Among 12 crystals of space group I4/mmm, a crystal with a density of 13.46 g/cm³ within 0.50 g/cm³ is sought. The candidates are calculated one after another with PBEsol in GPAW 26.7.0. Each candidate's mean atomic mass, already known, is given in the table below.

| candidate | mean atomic mass (u) |
|---|---|
| AgAu2 | 167.3 |
| Sr2TiI2N2 | 72.1 |
| Cs2SiCl2F4 | 49.0 |
| Zn2Ga | 66.8 |
| Rb2NiO2 | 52.3 |
| TlCu2Se2 | 97.9 |
| Cs2CaCl4 | 64.0 |
| Hf4CN3 | 96.0 |
| YAu2 | 160.9 |
| LaCu2Si2 | 64.4 |
| K2Na2HCl3 | 28.9 |
| VPt8 | 179.1 |

Earlier results indicate that, within crystals of space group I4/mmm, the density mostly rises with the mean atomic mass: those with a higher mean atomic mass have a higher density. The search was directed on this basis. The first crystal examined is Cs2SiCl2F4, and its density is 3.62 g/cm³. The value is too low, and YAu2, having a higher mean atomic mass of 160.9 u, is therefore examined. It gives 13.18 g/cm³. The target of 13.46 g/cm³ is reached within the tolerance, and the search was completed after two runs with this crystal.